This entry tracks the search for the pressure that brings the change in volume per atom of Sc2GeTe2Se2 (R-3m) to -8.777 %, within 0.400 %, using PBE+D3(BJ) calculations in VASP. The available runs cover 1, 2, 3 and 4 GPa, and nothing in between or beyond.

We start at 2 GPa, which gives -6.406 %. The target is lower than that, but one point isn't enough to know which way to go. A run at 3 GPa gives -8.765 %. That result is within the tolerance, which ends the search.